For Si3Ge4Sn (Amm2), we search for the share of Si replaced by Pb that gives a lattice parameter c of 11.533 Å within 0.060 Å, using PBE in the unnamed code. For this question, the data set offers runs at 0, 33.3, 66.7 and 100 % and nowhere else.

A first run at 33.3 % returns 11.942 Å. Too high, but one run leaves the direction unknown. We therefore run at 100 %, which yields 12.792 Å.

A straight line through the two latest runs hits the target at roughly 1 %. At 0 %, the nearest available setting, the result is 11.526 Å. That matches the target of 11.533 Å within the tolerance, and the search ends after three runs.